Tuning the lattice parameter a of WMo3Te8 (Pm) by changing the share of Te replaced by S

Our goal was a lattice parameter a of 5.994 Å, within 0.080 Å, for WMo3Te8 (Pm). The question was which share of Te replaced by S gave this, and we found out by calculation with LDA in SIESTA. We restricted ourselves to 0, 12.5, 87.5 and 100 %, because no calculations could be carried out at any other setting.

The first run, at 87.5 %, gave 5.761 Å. Too low. One run did not tell us the direction, so we made a second one at 0 % and got 6.269 Å. From the last two points, a straight line gave about 47 % for the target. The nearest available setting was 12.5 %. It gave 6.158 Å. The results for 12.5 % and 87.5 % lay on either side of the target of 5.994 Å, but each was outside the tolerance. Because 12.5 % and 87.5 % were adjacent settings, the search stopped here. The nearest result came from 12.5 %, at 6.158 Å. Interpolating linearly, we found that the target would be met at about 43 %.

For reference, every run from the steps above is collected here in the order it was carried out.

| share replaced (%) | a (Å) |
|---|---|
| 87.5 | 5.761 |
| 0 | 6.269 |
| 12.5 | 6.158 |